In this example, runs with EAM in LAMMPS are made at different settings of strain along [0001] under uniaxial stress until the mean nearest-neighbour distance of Co2Ni2CuPd (P3m1) lies within 0.0020 Å of 2.4916 Å. Runs can be carried out at -2, -1, 0, +1 and +2 %, and at no other setting.

At 0 %, the starting point, the result is 2.5103 Å. The value so far is too high. Since stretching a crystal usually moves its atoms apart, the next setting is -1 %, which gives 2.5005 Å. The last two results, joined by a straight line, meet the target at about -1.9 %. At -2 %, the available setting closest to this, the result is 2.4909 Å. This meets the target of 2.4916 Å within the tolerance. The search is complete.